**Matching a wanted density of states near the Fermi level within a set of films that contain vanadium**

We now ask which of 9 films that contain vanadium has a density of states near the Fermi level of 0.98 states/eV per atom, within 0.03 states/eV per atom. The density of states near the Fermi level is calculated with PBE in GPAW 26.7.0, one candidate at a time.

The table below summarizes the mean nearest-neighbour distance of each candidate, taken from earlier calculations.

| candidate | crystal structure | film | mean nearest-neighbour distance (Å) |
|---|---|---|---|
| TiVO4(010) | Cmmm | 9.9 Å | 1.8967 |
| VNi2(110) | Immm | 10.3 Å | 2.4628 |
| HfVGe(001) | I4/mmm | 21.6 Å | 2.6554 |
| VPt3(111) | Cu3Au type | 9.0 Å | 2.6399 |
| V2WGe6(001) | C222 | 6.6 Å | 2.5678 |
| Nb3V2C5(001) | – | 11 Å, V at the surface | 2.1099 |
| VGeO4(010) | Cmmm | 12.9 Å | 1.8713 |
| TiVCo2Si2(010) | P2_1/m | 3.6 Å | 2.2986 |
| TiVSi3Ge(100) | C2 | 6.3 Å | 2.5216 |

Among films that contain vanadium, a larger mean nearest-neighbour distance has mostly gone together with a higher density of states near the Fermi level in earlier results. This helps us decide which candidate to try next.

We begin with Nb3V2C5(001), which gives 0.50 states/eV per atom.

That lies below the target, so we look for a larger mean nearest-neighbour distance. The choice is V2WGe6(001), whose mean nearest-neighbour distance is 2.5678 Å, and the result is 1.20 states/eV per atom.

The last two results give a linear estimate. The target should lie at a mean nearest-neighbour distance of about 2.4239 Å. Among those left, VNi2(110) is closest at 2.4628 Å. It yields 0.99 states/eV per atom.

With this, the target of 0.98 states/eV per atom is met, and the search among the crystals ends.